The Debye temperature was to come to 164 K, within 3 K, for one of 11 crystals with the rock-salt structure that contain tellurium. The candidates were calculated singly with MACE-MPA-0 in MACE. Known values of the mean atomic mass for the candidates were as follows:

\begin{tabular}{lr}
\hline
candidate & mean atomic mass (u) \\
\hline
SnTe & 123.16 \\
InTe & 121.21 \\
GaTe & 98.66 \\
AsTe & 101.26 \\
PbTe & 167.40 \\
GeTe & 100.11 \\
AlTe & 77.29 \\
ZnTe & 96.49 \\
EuTe & 139.78 \\
CdTe & 120.00 \\
BaTe & 132.47 \\
\hline
\end{tabular}

Earlier results for crystals with the rock-salt structure that contain tellurium showed that those with a higher mean atomic mass mostly had a lower Debye temperature. This guided the choice of candidates. The search began with BaTe, which gave 182 K. The result was too high. Next came EuTe, with a higher mean atomic mass of 139.78 u, which gave 193 K. With EuTe, the result moved away from the target despite its mean atomic mass. The rule of thumb did not hold here, and the search went on. Being too high, the result pointed to a higher mean atomic mass. PbTe (167.40 u) was calculated next and gave 163 K. This crystal met the target within the tolerance, so the search ended here.